Matching a wanted bulk modulus among crystals that contain aluminium

Can one of 11 crystals that contain aluminium reach a bulk modulus of 206 GPa? A match within 6 GPa counts. We test candidates one after another with PET-OMat-S, run in UPET 0.3.1.

For each candidate, the formation energy comes from earlier calculations. They are listed here.

```json
[
  {"candidate": "Al2In5N7", "structure": "C2", "formation energy (eV/atom)": -0.3570},
  {"candidate": "Sc2AlInN4", "structure": "P3m1", "formation energy (eV/atom)": -1.1392},
  {"candidate": "Al4SbAs3", "structure": "Amm2", "formation energy (eV/atom)": -0.3696},
  {"candidate": "Ti2NbAl3Co2", "structure": "Pmm2", "formation energy (eV/atom)": -0.3600},
  {"candidate": "Zn2CrAl3S8", "structure": "R-3m", "formation energy (eV/atom)": -0.9642},
  {"candidate": "AlGa2BN4", "structure": "R3m", "formation energy (eV/atom)": -0.6749},
  {"candidate": "Al2GaP3", "structure": "P3m1", "formation energy (eV/atom)": -0.5592},
  {"candidate": "Al4GaP5", "structure": "I-4", "formation energy (eV/atom)": -0.5861},
  {"candidate": "Sc4Al3N7", "structure": "C2/m", "formation energy (eV/atom)": -1.5887},
  {"candidate": "Al5Ga3In2Sb10", "structure": "Pm", "formation energy (eV/atom)": -0.1241},
  {"candidate": "Al4NiCu3", "structure": "R3", "formation energy (eV/atom)": -0.2981}
]
```

Earlier results give a useful hint, at least for crystals that contain aluminium. The formation energies and bulk moduli mostly move in opposite directions. So a candidate with a higher formation energy likely has a lower bulk modulus.

For Al4SbAs3, the first candidate, the bulk modulus is 61 GPa. Too low. Sc4Al3N7 has a lower formation energy, namely -1.5887 eV/atom, so it comes next. It gives 206 GPa. That matches the target of 206 GPa. The search ends here, after two runs.